## Among crystals that contain lutetium, a crystal with the wanted c-axis Drude plasma energy

The question for this entry: which of 10 crystals that contain lutetium has a c-axis Drude plasma energy of 5.48 eV, within 0.10 eV? We calculate the c-axis Drude plasma energy with PBEsol in the unnamed plane-wave code, one candidate at a time. For each candidate, the volume per atom is known from earlier calculations and is given in the following table.

\begin{tabular}{lr}
\hline
candidate & volume per atom (Å³) \\
\hline
LuC2 (I4/mmm) & 12.31 \\
LuZrN2 (R-3m) & 12.27 \\
LuRu2Si2 (I4/mmm) & 15.89 \\
LuPdGe (P6\_3mc) & 18.30 \\
LuCdGe (P6\_3mc) & 20.42 \\
LuNi2B2C (I4/mmm) & 10.25 \\
Lu2Y2O (P4/mmm) & 22.25 \\
LuB2 (P6/mmm) & 10.86 \\
LuCu2Si2 (I4/mmm) & 14.77 \\
LuAuSn (P6\_3mc) & 22.06 \\
\hline
\end{tabular}

A useful guide for crystals that contain lutetium: in earlier results, a larger volume per atom mostly came with a lower c-axis Drude plasma energy. We choose candidates with this in mind.

Our first calculation is for Lu2Y2O: 3.45 eV.

Since we fell short, we look for a smaller volume per atom. LuRu2Si2, at 15.89 Å³, gives 5.46 eV.

This is within the tolerance, so the search ends with this crystal after two runs.